### Finding the share of Ir replaced by Pt that gives Ti2Co3Ir3 (R-3m) a target volume per atom

For Ti2Co3Ir3 (R-3m), I want the share of Ir replaced by Pt that puts the volume per atom at 12.83 Å³, within 0.02 Å³. The runs use PBEsol in the unnamed plane-wave code. Only the settings 0, 33.3, 66.7 and 100 % can be calculated here.

The run at 0 % comes first and gives 12.76 Å³. The first run uses the setting at one end of the range and gives a value that is too low. Only settings on one side remain, so 66.7 % comes next. It gives 13.02 Å³. A linear estimate from the last two runs puts the target near 18 %, so I run at 33.3 %, the closest available setting. It gives 12.84 Å³. It meets the target of 12.83 Å³ within the tolerance, so I made no further runs.